## Density of states near the Fermi level of crystals that contain niobium: selection of a candidate

The aim is to find which of 10 crystals that contain niobium has a density of states near the Fermi level of 0.30 states/eV per atom, within 0.01 states/eV per atom. The density of states near the Fermi level is calculated for one candidate at a time with r2SCAN in the unnamed code. The following table gives the volume per atom of every candidate. These values come from earlier calculations.

```
candidate  structure  volume per atom (Å³)
TiNbC2      I4_1/amd                  10.7
NbW2CN2           Cm                  10.5
NbW4            R-3m                  16.2
NbMo            Cmme                  16.7
NbV2Si6         C222                  13.2
ZrNb2CN2        P3m1                  11.4
TiNbC2         P-3m1                  11.3
Ta3NbSi4        Pmmm                  15.7
TaNb3C4         R-3m                  11.2
TaNbMo2         P2/m                  16.7
```

Earlier results for crystals that contain niobium show that those with a larger volume per atom mostly have a higher density of states near the Fermi level. This was used to guide the choice.

1. For the first candidate, ZrNb2CN2, the result is 0.41 states/eV per atom.
2. Since the value is too high, the next candidate should have a smaller volume per atom. NbW2CN2 (10.5 Å³) is chosen and gives 0.30 states/eV per atom.

Since the result agrees with 0.30 states/eV per atom, this crystal is the one that was looked for.